# Searching crystals of space group R3m for a given density

This section looks for one among 14 crystals of space group R3m with a density of 5.27 g/cm³, within 0.10 g/cm³. Candidates are calculated one at a time with PBE in VASP. The candidates and their known values of mean atomic mass are shown below.

| candidate | mean atomic mass (u) |
|---|---|
| Fe2PBr | 55.64 |
| In2SbP | 95.59 |
| Si7SnC8 | 25.71 |
| ZrTaNb2N4 | 64.25 |
| Li4GaIn3Se8 | 67.11 |
| GaIn4Sb3As2 | 104.41 |
| Al3InSb4 | 85.35 |
| Tl3SbTe3 | 159.67 |
| V4SeS7 | 42.26 |
| ZnSn3Te3Se | 110.41 |
| AlInB2As4 | 57.89 |
| Y3ZnTlAs3P | 88.02 |
| Mg2Zn3Cd2S7 | 49.57 |
| In2CS | 68.43 |

The choice is guided by earlier results. For crystals of space group R3m, those with a higher mean atomic mass mostly show a higher density.

1. V4SeS7 is the first candidate. Its density is 3.89 g/cm³.
2. This falls short of the target. The next crystal, Li4GaIn3Se8, has a higher mean atomic mass of 67.11 u. Its result is 4.24 g/cm³.
3. This is too low. So the next candidate should have a higher mean atomic mass. It is Y3ZnTlAs3P, with a mean atomic mass of 88.02 u. It gives 4.55 g/cm³.
4. This lies below the target. A crystal with a higher mean atomic mass is tried next: GaIn4Sb3As2, at 104.41 u. The result is 5.32 g/cm³.

That matches the target. No further crystal needs to be checked.